# The maximum zone-centre phonon frequency without LO shift of crystals with the fluorite structure and the search for a target value

Which of 11 crystals with the fluorite structure has a maximum zone-centre phonon frequency without LO shift of 541 cm⁻¹, within 10 cm⁻¹? We calculated the maximum zone-centre phonon frequency without LO shift with revPBE in GPAW, one candidate at a time. Earlier calculations give the volume per atom of every candidate. These values are listed below.

| candidate | volume per atom (Å³) |
|---|---|
| CeO2 | 13.866 |
| VO2 | 9.169 |
| SnO2 | 11.428 |
| RuSi2 | 15.492 |
| ZrO2 | 11.224 |
| HfO2 | 11.186 |
| CoSi2 | 13.082 |
| MgF2 | 10.737 |
| BaF2 | 21.347 |
| SrF2 | 17.455 |
| CdF2 | 14.142 |

We guided the choice by a trend seen in earlier results for crystals with the fluorite structure. Those with a larger volume per atom mostly show a lower maximum zone-centre phonon frequency without LO shift.

We began with CeO2, which gives 410 cm⁻¹.

The result falls short of the target. HfO2, with its smaller volume per atom of 11.186 Å³, gives 563 cm⁻¹.

A straight line through the last two results puts the target at a volume per atom of about 11.571 Å³. Of the remaining candidates, SnO2 comes nearest (11.428 Å³). It gives 502 cm⁻¹.

The value is too low. The next candidate, ZrO2, has a smaller volume per atom of 11.224 Å³ and gives 547 cm⁻¹.

Its value matches 541 cm⁻¹ within the tolerance, so this crystal is the one we looked for.